The band gap of 12 crystals of three elements is calculated one by one with Hartree–Fock in the unnamed plane-wave code until one comes within 0.50 eV of 15.01 eV.

For every candidate, the mean atomic mass is known in advance. The values are as follows.

```
candidate	structure	mean atomic mass (u)
KZnF3	cubic perovskite	32.3
KMgF3	cubic perovskite	24.1
CaZnF4	I4_1/a	30.2
CsPbI3	cubic perovskite	144.2
MgO2H2	P-3m1	11.7
CsPbBr3	cubic perovskite	116.0
BaSnO3	cubic perovskite	60.8
LaAlO3	cubic perovskite	42.8
SrMgF4	Cmc2_1	31.3
Cs2HfI6	Fm-3m	134.0
BaZrO3	cubic perovskite	55.3
RbZnF3	cubic perovskite	41.6
```

Since earlier results for crystals of three elements show that those with a higher mean atomic mass mostly have a smaller band gap, the mean atomic mass of each candidate offered a guide to where its band gap would lie.

The first candidate is BaSnO3, and its band gap comes out as 11.53 eV. This is too low, so a crystal with a lower mean atomic mass is next: KMgF3, whose mean atomic mass is 24.1 u. It gives 19.79 eV. According to a straight line through the last two results, a mean atomic mass of about 45.3 u should meet the target. The closest of the remaining crystals is LaAlO3, with 42.8 u, which gives 13.02 eV. A straight line through the last two results puts the target at a mean atomic mass of about 37.3 u. Of the candidates left, RbZnF3 comes nearest (41.6 u), and it gives 17.19 eV. For reference, the mean atomic mass sought lies in the interval from 41.6 u to 42.8 u, as follows from the results so far and the rule used to choose candidates. The untried candidates all lie outside this interval. The search therefore closes without a match, and the closest computed value is 13.02 eV, for LaAlO3.